**Looking for the right ionisation energy among films that contain oxygen**

Here the goal is an ionisation energy of 7.171 eV, to within 0.200 eV, and the candidates are 14 films that contain oxygen. Using PBEsol in Quantum ESPRESSO 7.5, we calculate them one at a time. Previous calculations provide a starting point: the mean nearest-neighbour distance of each candidate, shown here.

```
candidate	crystal structure	film	mean nearest-neighbour distance (Å)
CsCuO(100)	Cmcm	8.9 Å	2.21
ZnSn2O3(100)	C2/m	4.4 Å	2.01
CaSb2O6(11-20)	P-31m	5.3 Å	1.96
Li2FeCoO4(010)	C2/m	5.6 Å	1.90
SiO2(110)	rutile	14.8 Å	1.74
Mg3ZnO4(010)	C2/m	6.0 Å	1.99
YNbO4(001)	P2/c	7.9 Å	1.93
V2Zn2O7(110)	C2/m	15.1 Å	1.77
ZrTiPb2O6(010)	Amm2	8.0 Å	2.01
CdSnO3(0001)	R-3	15.0 Å	2.09
SrCa3O4(010)	C2/m	8.6 Å	2.30
Ca3MnO4(010)	C2/m	8.3 Å	2.17
GaCuSO(11-20)	P3m1	3.5 Å	2.00
LiBO2(010)	P2_1/c	8.7 Å	1.49
```

Past results for films that contain oxygen point the way, since a larger mean nearest-neighbour distance in these crystals has mostly come with a lower ionisation energy.

1. We start with V2Zn2O7(110), which comes out at 7.414 eV.
2. The value lies above the target. A crystal with a larger mean nearest-neighbour distance should help, so YNbO4(001) (1.93 Å) is next, giving 7.214 eV.

This is the crystal we were looking for.